The task is to find which of 11 crystals that contain oxygen has a maximum zone-centre phonon frequency without LO shift of 778.2 cm⁻¹, within 9.0 cm⁻¹. The maximum zone-centre phonon frequency without LO shift is calculated with rigid-ion Morse in LAMMPS 22 Jul 2025, one candidate at a time.

For each candidate, the mean nearest-neighbour distance is already known from previous calculations, and the table below gathers them.

```
candidate          mean nearest-neighbour distance (Å)
BaFe2SnO6 (R3)                                   2.039
MgZn4O5 (R-3m)                                   2.089
Ti2SiSnO8 (Pmmm)                                 1.902
MgCr4NiO8 (F-43m)                                1.983
Mg2TiGeO6 (C2/m)                                 1.946
Ba2SnO4 (Pnma)                                   2.106
Li6MgO4 (P6_3mc)                                 1.933
TiZnO3 (R-3)                                     1.922
SnSiO4 (P6_3mc)                                  1.662
Mg3Zn4O7 (Imm2)                                  1.967
GeSn3O8 (Cmmm)                                   1.962
```

Earlier results for crystals that contain oxygen show that those with a larger mean nearest-neighbour distance mostly have a lower maximum zone-centre phonon frequency without LO shift. This guides the choice of the next candidate. We begin with SnSiO4 and obtain 1030.5 cm⁻¹. Since the value is too high, the next candidate is GeSn3O8, with a larger mean nearest-neighbour distance of 1.962 Å. Its result is 890.2 cm⁻¹. Too high. Following the rule of thumb, we choose Ba2SnO4, whose mean nearest-neighbour distance of 2.106 Å is larger, and find 775.1 cm⁻¹. This crystal satisfies the search, which ends here after three runs.